Goal: find the biaxial strain in the (11-20) plane at which MnSe (NiAs type) has a net spin moment per atom of 2.03 μB (±0.01 μB). All runs used PBEsol in GPAW. Runs are only available at 0, +1.2, +2.4 and +3.6 %.

First run at 0 %, result 1.90 μB. +2.4 % comes next, because the first run sat at the limit of the settings and fell short, leaving only one side. It gives 2.00 μB. Drawing a straight line through the last two results gives about +3.1 %. At +3.6 %, the closest setting, the result is 2.03 μB. That is within the tolerance, so the search stops here.

The runs described above, in order:

```
strain (%),net moment per atom (μB)
0,1.90
2.4,2.00
3.6,2.03
```